Searching crystals that contain barium for a target maximum zone-centre phonon frequency without LO shift

We look for a crystal among 9 crystals that contain barium with a maximum zone-centre phonon frequency without LO shift of 562.7 cm⁻¹. A result within 20.0 cm⁻¹ counts. Each candidate is calculated on its own with SevenNet-l3i5 in SevenNet 0.13.0. We already have the bulk modulus for each candidate from earlier calculations. Here they are.

| candidate | bulk modulus (GPa) |
|---|---|
| BaSrNF (R3m) | 43.2 |
| BaSrTa2O6 (Fm-3m) | 183.1 |
| BaCaNb2O6 (P4/mmm) | 168.0 |
| BaSr2Hf3O9 (P4/mmm) | 161.7 |
| BaPbF4 (R-3m) | 62.0 |
| Ba2AlSbO6 (P4/mmm) | 137.3 |
| BaTiO3 (R3m) | 94.5 |
| Ba3Zr2HfO9 (P-3m1) | 151.6 |
| BaAl2Ga2 (C2/m) | 47.8 |

For crystals that contain barium, earlier results show that the bulk modulus and the maximum zone-centre phonon frequency without LO shift mostly rise together. So a higher bulk modulus points to a higher maximum zone-centre phonon frequency without LO shift. I chose candidates with this in mind. Our first candidate is BaSr2Hf3O9, with a calculated maximum zone-centre phonon frequency without LO shift of 757.8 cm⁻¹. Since the result is too high, we look for a lower bulk modulus. BaTiO3 has 94.5 GPa. Its result is 540.7 cm⁻¹. The result is below the target. The next candidate should have a higher bulk modulus. We choose Ba2AlSbO6, at 137.3 GPa. It gives 628.0 cm⁻¹. After three runs, the search did not find the wanted crystal. Its bulk modulus should lie between 94.5 GPa and 137.3 GPa, given the search rule and the results so far. We have no untried candidate with a bulk modulus in that range. Of the crystals we tried, BaTiO3 came closest, with 540.7 cm⁻¹.